Problem: at which share of Si replaced by Ti does the electronic permittivity of SiO2 (P3_221) reach 2.9, within 0.1? Calculations with PBEsol in VASP answer this. Only the following settings are available for calculation: 0, 33.3, 66.7 and 100 %.

The first run, at 0 %, gives 2.5. The first run lies at a limit of the range, and its result is too low. Only one direction is left. The run at 66.7 % gives 3.2. A straight line through the last two runs reaches the target at about 38 %. The nearest available setting is 33.3 %, which gives 2.9. The tolerance is met, so no further run is needed.